We searched for the strain along [001] under uniaxial stress that brings the mean nearest-neighbour distance of AlInSbP (Pmm2) to 2.522 Å within 0.001 Å, using PBEsol in VASP. The calculations are limited to -1.2, 0, +1.2 and +2.4 %.

The run at +1.2 % comes first and gives 2.525 Å. So far the result is too high, and stretching a crystal usually moves its atoms apart. The search therefore moves to -1.2 %, with 2.519 Å.

A linear estimate from the last two runs puts the target at about 0.0 %, so we run the closest setting, 0 %, and get 2.522 Å. That is within tolerance, so no further run is needed. The search took three runs.